**Searching crystals of space group R3m for a target maximum zone-centre phonon frequency without LO shift**

One candidate at a time, calculations with revPBE+D3(BJ) in SIESTA 5.4.2 determine the maximum zone-centre phonon frequency without LO shift until one of 8 crystals of space group R3m gives 653 cm⁻¹ within 20 cm⁻¹. Earlier calculations provide the mean nearest-neighbour distance of every candidate. The table shows these values.

```
candidate,mean nearest-neighbour distance (Å)
ZnSiN2,1.7783
CaMgTeSe,2.8624
GaInAs2,2.5198
MgSnN2,2.0595
Ga2TeSe,2.5326
SrMgTeSe,2.9265
GaInP2,2.4107
GaInSb2,2.7097
```

Earlier results for crystals of space group R3m show that those with a larger mean nearest-neighbour distance mostly have a lower maximum zone-centre phonon frequency without LO shift. This guides the choice of candidates.

Starting with Ga2TeSe, the search obtains 295 cm⁻¹.

That is too low, so the next candidate has a smaller mean nearest-neighbour distance: MgSnN2, with a mean nearest-neighbour distance of 2.0595 Å. It gives 654 cm⁻¹.

This crystal is the one the search looks for, so the search stops here.